Using PET-MAD-S 1.6 in UPET, we look for the biaxial strain in the (110) plane that brings the strain normal to the plane of SnTe (rock salt) to 1.56 %, within 0.20 %. You may choose only among -2, -1, +1 and +2 %, since no other settings can be run.

A first calculation at +1 % yields −0.70 %.

We know that a crystal that is stretched in a plane usually gets thinner across it. With the current value too low, this points to −2 % as the next setting, which gives 1.62 %. This is within the tolerance, so the search ends after two runs.